At which strain along [0001] under uniaxial stress does the minimum optical phonon frequency of YAlO3 (R-3c) reach 55 cm⁻¹ within 3 cm⁻¹? Determined by calculations with PET-OMat-S in UPET 0.3.1. Of all settings, only -3.6, -2.4, -1.2 and 0 % can be used for runs.

At -3.6 %: 90 cm⁻¹. The first run used the extreme setting, and its value was too high, so only settings on one side remain. Next is -2.4 %, giving 74 cm⁻¹. By a straight line through the last two runs, the target lies at about -1.0 %. Run at -1.2 %, the nearest available: 57 cm⁻¹. The search is complete after three runs, as this result lies within tolerance.